## Selecting from crystals that contain sulfur a crystal with a required Young's modulus

The question in this section is which of 14 crystals that contain sulfur has a Young's modulus of 57.07 GPa, to within 5.00 GPa. The Young's modulus was calculated one candidate at a time with PBEsol in the unnamed plane-wave code. The following table shows the volume per atom of each candidate, which was obtained in earlier calculations.

```
candidate	structure	volume per atom (Å³)
Zn2In2Se3S	P4/mmm	20.7
Y2Si2S7	C2/m	23.7
Al2CuAuS4	I-4	19.2
In2S3	R-3c	22.0
Be4SO3	P-43m	8.5
Cu2GeSe2S	Imm2	20.1
CoNiS2	R-3m	14.6
Sc2AsS	R-3m	18.4
Ba2Ti2S5O	I4/mmm	20.0
NbInS4	I-4	26.3
Cd4Te2SeS	P3m1	30.1
PbSbS2Br	C2/m	27.6
AgGaS2	I-42d	21.0
CaCu2SnSe3S	Cm	24.2
```

Earlier results for crystals that contain sulfur show that those with a larger volume per atom mostly have a lower Young's modulus, and this was used to guide the choice of candidates. For the first candidate, CaCu2SnSe3S, the Young's modulus is 27.91 GPa. Since the result is too low, I moved to In2S3, whose volume per atom is smaller at 22.0 Å³, and this gives 68.46 GPa. Based on a straight line through the last two results, the volume per atom needed is about 22.6 Å³. The closest remaining candidate is Y2Si2S7 (23.7 Å³), giving 57.22 GPa. This is within the tolerance, so this crystal is the one that was being looked for.